### A search among films that contain molybdenum for a given density of states near the Fermi level

Which of 12 films that contain molybdenum has a density of states near the Fermi level of 1.148 states/eV per atom, within 0.040 states/eV per atom? To find out, we calculate the density of states near the Fermi level for one candidate after another with PBE in VASP 6.6.1.

The table below collects the mean nearest-neighbour distance for every candidate, taken from earlier calculations.

```
candidate      crystal structure                     film  mean nearest-neighbour distance (Å)
MoC(11-20)               WC type                   10.2 Å                                 2.14
TiNb2Mo(010)                   –   9 Å, Ti at the surface                                 2.76
TiMo(010)                      –  12 Å, Ti at the surface                                 2.68
TiMo3CN(100)                Imm2                    4.3 Å                                 2.10
TaW2Mo2(010)                Fmm2                    4.5 Å                                 2.60
HfMoP2(010)                 Imm2                    6.8 Å                                 2.50
Ta2WMo3(100)                   –   10 Å, W at the surface                                 2.67
Co2MoB4(100)                Immm                    6.0 Å                                 1.92
AlMo3(010)                  Immm                    4.4 Å                                 2.61
FeReMo(001)                    –  13 Å, Re at the surface                                 2.56
HfMoN2(11-20)              P-6m2                    9.0 Å                                 2.11
Ti3Co2Mo(110)               Fmm2                    6.4 Å                                 2.42
```

To pick candidates, we rely on what earlier results for films that contain molybdenum show: those with a larger mean nearest-neighbour distance mostly also have a higher density of states near the Fermi level.

The first candidate is MoC(11-20), and its density of states near the Fermi level comes out as 0.447 states/eV per atom. Below target. A candidate with a larger mean nearest-neighbour distance is taken: Ta2WMo3(100), mean nearest-neighbour distance = 2.67 Å, giving 1.422 states/eV per atom. Fitting a straight line through the two most recent results gives a mean nearest-neighbour distance of about 2.52 Å, and the nearest remaining candidate, HfMoP2(010) at 2.50 Å, yields 0.669 states/eV per atom. The linear estimate from the last two results is a mean nearest-neighbour distance of about 2.61 Å, so we take AlMo3(010), whose mean nearest-neighbour distance of 2.61 Å is nearest among those left. It gives 1.155 states/eV per atom. This crystal therefore fulfils the search, which ends after four runs.